# Finding the biaxial strain in the (001) plane that gives CaTe (rock salt) a target band gap

For CaTe (rock salt), the band gap should come to 2.671 eV, within 0.009 eV. Calculations with G0W0@PBE in VASP determine the biaxial strain in the (001) plane needed. All structures were taken after a relaxation with PBEsol. Calculations are available only at the following settings: -1, 0, +1 and +2 %.

The first run, at 0 %, gives 2.750 eV. The result exceeds the target. A second run at −1 %, needed to find the direction, yields 2.675 eV. Here the result meets the tolerance, and the search ends.